This section determines the strain along [010] under uniaxial stress that gives NiPtSi2 (Pmc2_1) a density of 9.22 g/cm³, within 0.01 g/cm³, from PBE calculations in SIESTA. The available settings are limited to -2, -1, 0, +1 and +2 %.

The first run, at -1 %, gives 9.32 g/cm³.
We know that stretching a crystal usually lowers its density. As the present value is too high, the search continues with +1 % and obtains 9.25 g/cm³.
A straight line through the last two runs reaches the target at about +1.9 %. The nearest available setting is +2 %, which gives 9.22 g/cm³.
The search therefore ends after three runs, since the result falls within the tolerance.